# Search over share of Al replaced by In for the target lattice parameter c of Al4GaSb5 (Imm2)

This search looks for the share of Al replaced by In at which the lattice parameter c of Al4GaSb5 (Imm2) comes to 6.2251 Å, within 0.0100 Å, using PET-OMAD-S in UPET. Our setup supports runs at 0, 25, 50, 75 and 100 % only.

We start at 50 % and obtain 6.2945 Å.
To find the direction after a result above the target, we run at 25 % and obtain 6.2194 Å.
With the result inside the tolerance around the target of 6.2251 Å, the search finishes after two runs.
Interpolated between the runs, exactly 6.2251 Å lies at roughly 26.9 %.